# Screening crystals that contain silicon for a target density

Among 10 crystals that contain silicon, one with a density of 8.868 g/cm³ ± 0.200 g/cm³ is sought. Each candidate is calculated in turn, using MS2 in VASP.

Candidates, with mean atomic mass as already known:

```
candidate         mean atomic mass (u)
YSi2 (P6/mmm)                    48.36
SiGe (R-3m)                      50.36
Zr3Si5C8 (P-4)                   31.89
ZrSiC2 (Pmm2)                    35.83
Mg2SiO4 (spinel)                 20.10
SnSiO4 (P6_3mc)                  35.13
WSi2 (I4/mmm)                    80.00
SiGe (P-3m1)                     50.36
Si3As4 (Fd-3m)                   54.85
CoRuSiGe (P4mm)                  65.18
```

Guide for the choice: in earlier results on crystals that contain silicon, those with a higher mean atomic mass mostly had a higher density.

Starting with Mg2SiO4, the calculation gives 3.583 g/cm³. That is too low. Next comes a crystal with a higher mean atomic mass: Si3As4, at 54.85 u. It gives 4.697 g/cm³. The value is too low. WSi2, with a higher mean atomic mass of 80.00 u, comes next and gives 9.971 g/cm³. Too high. Next is CoRuSiGe, with the lower mean atomic mass of 65.18 u, giving 8.863 g/cm³. This crystal is the one sought. Search complete.